A crystal is sought among 9 crystals that contain magnesium whose onset of strong absorption lies within 0.10 eV of 3.80 eV. The candidates are calculated in turn with mBJ, run in VASP 6.6.1. All calculations used structures previously relaxed with HSE06. Values of band gap, known from earlier calculations, are as follows for each candidate.

```
candidate       structure  band gap (eV)
Mg5ZnO6             P-6m2            4.6
Mg3ZnSe4            P-43m            3.5
MgSiO3                R-3            8.2
Mg4GaInAg2S8         Amm2            3.0
Mg5CdO6             P-6m2            3.4
MgSe          zinc blende            4.0
Mg3BN3             P4/mmm            1.3
MgBeGe2P4             I-4            2.0
Mg3ZnSe2S2             Pm            3.7
```

For crystals that contain magnesium, earlier results indicate that a larger band gap mostly goes with a higher onset of strong absorption. The search uses this relation. We start with MgSiO3, which gives 8.98 eV. The result is above the target. The next candidate should have a smaller band gap, and Mg4GaInAg2S8 (band gap 3.0 eV) gives 3.86 eV. With a result this close to 3.80 eV, this crystal is the one looked for, and the search is complete.